We search for the strain along [0001] under uniaxial stress that brings the mean nearest-neighbour distance of GaInSb2 (R3m) to 2.7581 Å, with a tolerance of 0.0010 Å. Each run uses PBE in VASP 6.6.1. The choice of settings is limited to -1, 0, +1 and +2 %.

Starting at 0 % gives 2.7405 Å. It is known that stretching a crystal usually moves its atoms apart. The value so far is too low, so the next run uses +2 %, with a result of 2.7578 Å. The result lies within the tolerance, and the target of 2.7581 Å is met after two runs.